For MgZn5O6 (Cm), the biaxial strain in the (001) plane giving an in-plane stress of -2.7 GPa (within 0.3 GPa) is determined by SevenNet-l3i5 calculations in SevenNet. Results can be obtained for -1.6, -0.8, +0.8 and +1.6 %, but not for intermediate or other settings.

A first run at +1.6 % gives 2.6 GPa. As the value is too high and more stretching needs more tensile stress, the next run uses +0.8 %. The result is 1.3 GPa.

A linear estimate from the last two runs gives about -1.66 %. The closest setting available is -1.6 %, which yields -2.7 GPa. With the target of -2.7 GPa met within tolerance, no further run is needed. The search took three runs.